# Selection by mean nearest-neighbour distance among crystals that contain phosphorus

Target for this search: a mean nearest-neighbour distance of 2.03 Å, within 0.03 Å, among 15 crystals that contain phosphorus. The candidates are calculated one by one with PET-OMat-S in UPET. For all candidates, the mean atomic mass is available in advance. The values are as follows.

\begin{tabular}{lrr}
\hline
candidate & structure & mean atomic mass (u) \\
\hline
Al2BiP & R3m & 73 \\
Sc3B5As7P & Pm & 47 \\
In6As5P & Cm & 91 \\
Ge4P5N3 & R3 & 41 \\
Li2FeP2S6 & P312 & 29 \\
Pd3P & I-4 & 88 \\
TaNbMo2P4 & Imm2 & 74 \\
In6SbP5 & P3m1 & 80 \\
Al8Sb6AsP & Amm2 & 66 \\
Mo3P & I-42m & 80 \\
Na3VP2Cl2 & Fmm2 & 32 \\
AlGaIn3P5 & Cm & 60 \\
Ge2PNO & Cc & 41 \\
NbP & P6\_3/mmc & 62 \\
B5Sb2P3 & R3m & 39 \\
\hline
\end{tabular}

Previous results for crystals that contain phosphorus point to a common tendency, namely that a higher mean atomic mass mostly accompanies a larger mean nearest-neighbour distance. This informs the choice. First, Sc3B5As7P was calculated, giving 2.14 Å. Too high. Following the rule of thumb, B5Sb2P3 was chosen next for its lower mean atomic mass of 39 u, and it gave 2.01 Å. The result matches the target of 2.03 Å, so this is the crystal that was looked for. The search took two runs.